**Search for the pressure that gives CaSnCl4 (P4/nmm) a target band gap**

For CaSnCl4 (P4/nmm), the pressure is varied until the band gap equals 2.61 eV within 0.01 eV. All runs use rev-vdW-DF2 in VASP. No settings other than 0, 1, 2, 3 and 4 GPa are available for runs.

First, 0 GPa is tried, giving 2.81 eV. The result from the first run, made at one end of the settings, is too high. The search is thus confined to one side, and 1 GPa follows. The value obtained is 2.75 eV. A straight line through the last two runs reaches the target at about 3.3 GPa. The nearest available setting, 3 GPa, gives 2.65 eV. The last two runs, joined by a straight line, point to about 3.8 GPa. At 4 GPa, the nearest available, 2.61 eV is obtained. This is close enough to the target. The search was completed in four runs.